Our goal is a crystal with an elastic constant C33 of 184.2 GPa, allowing 7.0 GPa either way. There are 11 crystals that contain aluminium to choose from, and each calculation, done with PBEsol in the unnamed plane-wave code, covers one of them. For each candidate, the volume per atom is known from earlier calculations and is shown in the table.

| candidate | volume per atom (Å³) |
|---|---|
| AlGaAg2S4 (P3m1) | 18.11 |
| Al3AgAs2Se2 (P-4m2) | 23.50 |
| LiAlS2 (I-42d) | 19.56 |
| Ti3Al2W (P4/mmm) | 15.80 |
| Al6Sb2AsP3 (P3m1) | 23.54 |
| Al2InAs2P (P3m1) | 23.66 |
| Sr2NbAlO6 (P4/mmm) | 11.94 |
| Th2AlH4 (I4/mcm) | 13.14 |
| Al4CoIr2 (R-3m) | 14.21 |
| Zr3Al3Ag2Pd (P-62m) | 17.95 |
| V2Al (I4/mmm) | 13.82 |

Earlier results for crystals that contain aluminium show that those with a larger volume per atom mostly have a lower elastic constant C33. We use this to guide the choice.

We start with V2Al, which gives 247.8 GPa.

Too high a result points to a larger volume per atom, and Zr3Al3Ag2Pd, at 17.95 Å³, is calculated next, yielding 184.3 GPa.

So this crystal is the one we were looking for.